# Selecting among crystals of space group P3_121 by mean nearest-neighbour distance

The aim is to find, among 14 crystals of space group P3_121, a crystal whose mean nearest-neighbour distance comes to 1.757 Å within 0.030 Å. The mean nearest-neighbour distance of one candidate at a time is calculated with MACE-MPA-0 in MACE 0.3.16.

Each candidate's mean atomic mass was already known, and these values are collected below.

```
candidate  mean atomic mass (u)
HfO2                       70.2
CdTe                      120.0
ZnPbO2                     76.1
SrLi2SiO4                  24.2
BPO4                       17.6
GeO2                       34.9
HgO                       108.3
CO2                        14.7
NiPO4                      25.6
GaBiO4                     57.1
InNO4                      32.1
SiSe2                      62.0
Ga2O3                      37.5
GaAsO4                     34.8
```

Since earlier results for crystals of space group P3_121 show that those with a higher mean atomic mass mostly also have a larger mean nearest-neighbour distance, the mean atomic mass served as a guide in choosing the next candidate.

For ZnPbO2, the first crystal tried, the result is 2.086 Å. To bring the value down, the search turns to GaBiO4, which has a lower mean atomic mass of 57.1 u. Its result is 1.896 Å. According to a linear estimate based on the last two results, a mean atomic mass of about 43.2 u should meet the target. Of the remaining candidates, Ga2O3 lies closest at 37.5 u, and the calculation returns 1.827 Å. The last two results, joined by a straight line, point to a mean atomic mass of about 17.6 u. Since BPO4 comes nearest among those left, with 17.6 u, it is calculated next and gives 1.484 Å. From a straight line through the previous two points, the target should correspond to a mean atomic mass of about 33.4 u. The candidate nearest to this is InNO4, with 32.1 u, which gives 1.521 Å. The value falls short, so GeO2 is calculated next, as its mean atomic mass of 34.9 u is higher. This gives 1.763 Å. That result matches the target of 1.757 Å, so this crystal is the one that was sought.